### How to set the strain along [010] under uniaxial stress so that Al5GaSb4P2 (Cm) reaches a chosen minimum direct gap

We want the strain along [010] under uniaxial stress at which Al5GaSb4P2 (Cm) has a minimum direct gap of 0.260 eV, give or take 0.009 eV. The runs below use PBEsol in VASP. The choice is limited to 0, +1.5, +3 and +4.5 %, so any answer has to be one of those.

The first run, at 0 %, gives 0.431 eV. Too high on the first try, and that try was already at one end of the range. So the remaining candidates all lie on one side, and the next run uses +3 %, giving 0.343 eV. A straight line through the last two runs reaches the target at about +5.8 %. The nearest available setting is +4.5 %, which gives 0.260 eV. That meets the target within the tolerance, and the search ends here.